Target: a formation energy of -0.2294 eV/atom, within 0.0200 eV/atom. The candidates are 13 crystals of space group Pm that contain selenium. Their formation energy is calculated one by one with PET-OMat-S+D3(BJ) in UPET.

For each candidate, the volume per atom is known from previous calculations. The table collects these values.

<table>
<tr><th>candidate</th><th>volume per atom (Å³)</th></tr>
<tr><td>InSb3Te5Se</td><td>30.24</td></tr>
<tr><td>Bi4Se5S</td><td>27.92</td></tr>
<tr><td>CdCu4HgSi2Se8</td><td>22.17</td></tr>
<tr><td>Mo2TeSe2S</td><td>20.27</td></tr>
<tr><td>W3MoSe4S4</td><td>18.77</td></tr>
<tr><td>Bi2Sb2Te3Se3</td><td>30.23</td></tr>
<tr><td>WMoSe2S2</td><td>18.71</td></tr>
<tr><td>Al8Se5S3</td><td>23.45</td></tr>
<tr><td>Zn3HgSe4</td><td>24.26</td></tr>
<tr><td>W3MoTe2Se4S2</td><td>20.49</td></tr>
<tr><td>WTeSe</td><td>22.51</td></tr>
<tr><td>GaInSe2</td><td>27.05</td></tr>
<tr><td>Sb2TeSeS</td><td>27.08</td></tr>
</table>

The candidates are crystals of space group Pm that contain selenium. For such crystals of space group Pm that contain selenium, earlier results link a larger volume per atom with a higher formation energy in most cases. The choice relies on this link.

A first calculation for Bi4Se5S gives -0.4008 eV/atom. This lies below the target. The search moves to a larger volume per atom. The candidate is InSb3Te5Se (30.24 Å³), and it gives -0.1943 eV/atom. Drawn straight through the last two results, the line meets the target near 29.85 Å³ in volume per atom. Bi2Sb2Te3Se3 comes nearest of the rest, at 30.23 Å³. The value is -0.2309 eV/atom. This is the crystal sought. The search is complete.